The task is to find which of 11 films that contain aluminium has an electron affinity of 4.866 eV, within 0.080 eV. The electron affinity is calculated for one candidate at a time with HSE06 in VASP 6.6.1. Before these calculations, all structures had been relaxed with PBEsol.

Values of the band gap, known from earlier calculations, are available for every candidate:

| candidate | crystal structure | film | band gap (eV) |
|---|---|---|---|
| AlNO4(100) | P2_1 | 11.6 Å | 3.8 |
| ScAlN2(11-20) | P3m1 | 5.0 Å | 2.8 |
| BaAl2Te4(100) | I422 | 12.7 Å | 2.6 |
| Al2Ga2InP5(100) | I-4m2 | 5.9 Å | 0.8 |
| AlGa4P5(11-20) | R3m | 7.7 Å | 1.9 |
| Al2BiAs(11-20) | P3m1 | 4.2 Å | 2.2 |
| LiAlH4(110) | P-43m | 11.3 Å | 5.0 |
| Al2In2PN3(010) | Cm | 8.8 Å | 1.9 |
| AlIn4Sb3As2(010) | Cm | 4.5 Å | 2.0 |
| GaAlN2(11-20) | P3m1 | 9.4 Å | 3.6 |
| Al5InAs6(010) | Cm | 12.2 Å | 1.6 |

The choice of candidate follows a trend from earlier results for films that contain aluminium: where the band gap is larger, the electron affinity is mostly smaller.

For Al2BiAs(11-20), the first candidate, the result is 3.388 eV. With the value too low, Al2Ga2InP5(100) follows, with a smaller band gap of 0.8 eV. It yields 4.880 eV. Al2Ga2InP5(100) meets the target of 4.866 eV with 4.880 eV, after two runs.